Among 9 crystals of space group Cm that contain phosphorus, we look for one with a maximum zone-centre phonon frequency without LO shift of 380.95 cm⁻¹ within 10.00 cm⁻¹, calculating the maximum zone-centre phonon frequency without LO shift with PET-OMat-S in UPET 0.3.1 for one candidate at a time. For each candidate, the volume per atom is already known from earlier calculations:

| candidate | volume per atom (Å³) |
|---|---|
| Al4SbAs2P | 24.37 |
| MgVPO6 | 12.76 |
| Al4AsP3 | 21.50 |
| Ga4SbAs2P | 24.53 |
| Al5BP6 | 19.11 |
| In4SbAs2P | 30.47 |
| Al3Ga3P2N4 | 13.85 |
| In4SbAsP2 | 29.64 |
| In6Bi2Sb3P | 35.88 |

For crystals of space group Cm that contain phosphorus, earlier results link a larger volume per atom to a mostly lower maximum zone-centre phonon frequency without LO shift, and the search relies on this link.

The search starts at In4SbAsP2, whose maximum zone-centre phonon frequency without LO shift is 288.36 cm⁻¹.

Since the result is too low, the next candidate has a smaller volume per atom. We choose Al4SbAs2P (24.37 Å³) and obtain 403.08 cm⁻¹.

The last two results, joined by a straight line, point to a volume per atom of about 25.39 Å³. Among the candidates left, Ga4SbAs2P with 24.53 Å³ is nearest, and its result is 329.81 cm⁻¹.

None of the untried candidates has a volume per atom between 24.37 Å³ and 24.53 Å³, the range in which the results so far and the search rule place the wanted crystal. The search therefore ends after three runs without finding it. The closest value belongs to Al4SbAs2P, at 403.08 cm⁻¹.